This brief records a search for the strain along [110] under uniaxial stress that brings the bulk modulus of AlAs (zinc blende) to 70.11 GPa, to within 0.50 GPa, using PBEsol as implemented in Quantum ESPRESSO. Only the settings -3, -1.5, 0, +1.5 and +3 % are accessible to the calculations.

The run at 0 % returns 72.31 GPa. This is too high. As a single run does not show which direction to take, a second run is made at +3 %. It gives 67.82 GPa. On a linear estimate from the last two runs, about +1.5 % is required. The run at +1.5 %, closest to this, gives 70.08 GPa. This meets the target within the tolerance. The search concludes after three runs.